Biaxial strain in the (001) plane as a means to set the volume per atom of YIn3 (Cu3Au type)

At which biaxial strain in the (001) plane does the volume per atom of YIn3 (Cu3Au type) come to 23.32 Å³, within 0.06 Å³? This is answered with r2SCAN in the unnamed plane-wave code. The calculations cover only the settings -4.5, -3, -1.5 and 0 %.

The search starts at 0 %. This gives 24.58 Å³. The next run uses −3 % and gives 23.66 Å³. This choice follows from the last result, which was too high, and from the fact that stretching a crystal usually gives it more volume. A straight line through the last two runs reaches the target at about −4.1 %. The nearest setting available is −4.5 %. It gives 23.29 Å³. With this, the target is reached. Three runs were needed in total.